Among 13 films with (11-20) faces, I searched for an electron affinity of 2.89 eV within 0.05 eV, running LDA in GPAW for one candidate at a time. All calculations use structures relaxed previously with r2SCAN.

The table lists the band gap for each candidate, from previous calculations.

| candidate | crystal structure | film | band gap (eV) |
|---|---|---|---|
| GaBN2(11-20) | P3m1 | 8.6 Å | 2.160 |
| Si2Ge(11-20) | P3m1 | 5.8 Å, H-capped | 1.513 |
| CdSiTeC(11-20) | R3m | 3.9 Å | 1.368 |
| Al2PN(11-20) | R3m | 8.7 Å | 0.717 |
| SrAlSnH(11-20) | P3m1 | 8.9 Å | 0.401 |
| Al2AsP(11-20) | R3m | 3.9 Å | 2.114 |
| MgO(11-20) | wurtzite | 16.5 Å | 3.104 |
| AlSb(11-20) | wurtzite | 13.0 Å | 1.046 |
| Ga3AlAs4(11-20) | P3m1 | 6.0 Å | 0.894 |
| MgZnO2(11-20) | P-6m2 | 3.5 Å | 1.558 |
| SbAs(11-20) | R3m | 10.1 Å | 0.172 |
| CuSiAsS(11-20) | R3m | 7.5 Å | 0.538 |
| AlGa2Sb3(11-20) | P3m1 | 8.8 Å | 0.721 |

For films with (11-20) faces, previous results show a trend: larger band gap, mostly smaller electron affinity. The choice of candidates follows it.

1. The calculated electron affinity of SrAlSnH(11-20), the first candidate, is 3.72 eV.
2. The result is too high. MgZnO2(11-20), whose band gap is 1.558 eV and so larger, gives 3.66 eV.
3. Too high, so next a crystal with a larger band gap: MgO(11-20) (3.104 eV), which gives 2.90 eV.

This crystal meets the target within the tolerance. Total: three runs.